### A crystal with a chosen shear modulus among crystals that contain arsenic

Which of 11 crystals that contain arsenic has a shear modulus of 27.6 GPa, within 0.3 GPa? The shear modulus is calculated for one candidate at a time with PET-MAD-S 1.6+D3(BJ) in UPET. Earlier calculations give the volume per atom of each candidate:

```
candidate     structure  volume per atom (Å³)
AlIn6As7            R3m                  27.2
GaIn4As5           Imm2                  26.8
RuAs2              Pnnm                  16.6
NbAlAs2Br2           Pm                  24.6
GaIn2As2P         P-4m2                  25.2
Al6Sb3AsP2           Cm                  24.9
Al2GaIn2As5          Pm                  24.6
In4SbAsP2          Pmm2                  28.1
Ga2In2Sb2AsP         P1                  27.2
In6SbAsP4            Cm                  27.1
InAs           wurtzite                  28.0
```

Among crystals that contain arsenic, a larger volume per atom has mostly gone with a lower shear modulus in earlier results, and the search uses this.

First comes Al6Sb3AsP2, whose shear modulus is 33.1 GPa. Since the value exceeds the target, GaIn2As2P follows, with a larger volume per atom of 25.2 Å³. It yields 32.3 GPa. The result is above the target. We turn to In6SbAsP4, whose volume per atom is larger at 27.1 Å³, and obtain 26.9 GPa. The last two results, joined by a straight line, reach the target at a volume per atom of about 26.9 Å³. Next comes GaIn4As5, the closest left at 26.8 Å³, which gives 27.6 GPa. This crystal is therefore the one sought, and the search ends after four runs.